The volume per atom of TiPtGe (half-Heusler) is to be brought to 16.3 Å³, with a tolerance of 0.1 Å³, by varying the pressure. All values are obtained from LDA calculations in GPAW. It is assumed that runs are possible at 0, 3, 6 and 12 GPa and at no other settings.

At 0 GPa, the calculation yields 16.9 Å³. It is known that pressure lowers the volume per atom. With the current value too high, the setting is therefore moved to 3 GPa, and 16.6 Å³ is obtained. From a linear estimate based on the last two results, the target should be reached near 6.0 GPa. The run is therefore made at 6 GPa, the closest setting available, and 16.4 Å³ is obtained. This value is accepted, as it lies within the tolerance of the target.